Screening crystals that contain titanium for a target band gap

This search identifies, among 12 crystals that contain titanium, a crystal whose band gap equals 3.550 eV within 0.040 eV, calculating one candidate at a time (PBE+U, SIESTA).

The mean nearest-neighbour distance of each candidate is known from earlier calculations, as listed below.

| candidate | structure | mean nearest-neighbour distance (Å) |
|---|---|---|
| Sr2HfTiO6 | Fm-3m | 2.1671 |
| ZrHf2TiO8 | C222 | 2.0354 |
| Ba2ZrTiO6 | Fm-3m | 2.2089 |
| Sr3ZrTi2O9 | P4/mmm | 2.1549 |
| Ba2CaTi3O9 | Cmm2 | 2.1201 |
| ZrTi2Pb3O9 | Cmm2 | 2.0751 |
| CaTiO3 | Imma | 2.0549 |
| Hf2TiPb3O9 | P3m1 | 2.1335 |
| ZrHf2TiO8 | P-42m | 2.0248 |
| BaTiO3 | Amm2 | 2.1335 |
| HfTiPb2O6 | Amm2 | 2.1050 |
| HfTiO4 | Pmc2_1 | 1.9191 |

The choice is guided by earlier results for crystals that contain titanium: those with a larger mean nearest-neighbour distance mostly have a smaller band gap.

For Hf2TiPb3O9, the first candidate, the band gap is 2.776 eV.

The result falls short of the target. Next is ZrHf2TiO8 (P-42m), with a smaller mean nearest-neighbour distance of 2.0248 Å, which yields 3.538 eV.

ZrHf2TiO8 (P-42m) meets the target with 3.538 eV, after two runs.